SiGe (wurtzite): which strain along [11-20] under uniaxial stress gives a uniaxial stress of -1.6 GPa, to within 0.3 GPa? Calculations with Tersoff in LAMMPS 22 Jul 2025 should answer this. Possible settings for the runs: -2.4, -1.2, +1.2 and +2.4 % only.

First run at +2.4 %: 3.5 GPa. +1.2 % next, because the value is too high and more stretching needs more tensile stress. Result: 1.8 GPa. From a linear estimate the target lies at about -1.2 %. The run at -1.2 %, as near as is available, gives -1.7 GPa. This is close enough to -1.6 GPa, so the search ends here, after three runs.

Summary of the runs above, earliest first.

| strain (%) | uniaxial stress (GPa) |
|---|---|
| 2.4 | 3.5 |
| 1.2 | 1.8 |
| -1.2 | -1.7 |